Search over strain along [100] under uniaxial stress for a target transverse strain of YAl2GaN4 (C2/m)

For YAl2GaN4 (C2/m), I searched for the strain along [100] under uniaxial stress that brings the transverse strain to -0.106 % ± 0.020 %. All runs used PET-MAD-S 1.6 in UPET 0.3.1. My runs are restricted to a fixed set of settings, namely -1, -0.5, +0.5 and +1 %.

I began with a run at -0.5 %, which gave 0.114 %.
The last value was too high. Because a crystal that is stretched in one direction usually shrinks across it, I chose +1 % for the next run, and it gave -0.201 %.
From a straight line through the last two runs I expected the target near +0.55 %. The run at +0.5 %, the nearest setting, gave -0.105 %.
The result lies within the tolerance of the target, so no further runs are needed.